We looked for the thickness of a film with (110) faces at which InAs (zinc blende) has a minimum direct gap of 0.9 eV, to within 0.1 eV, using PBEsol in the unnamed code. Calculations could be set up at 6.5, 10.8, 15.1 and 19.4 Å and at no other settings.

The search began at 15.1 Å. The result was 0.5 eV. The value fell short of the target. To find the direction, we added a run at 19.4 Å and obtained 0.3 eV.

Wrong direction. We switched to the other side with a run at 10.8 Å, which gave 0.6 eV. The step had been in the right direction but too small. A run further on, at 6.5 Å, gave 0.9 eV. That result met the target of 0.9 eV, and no further runs were made.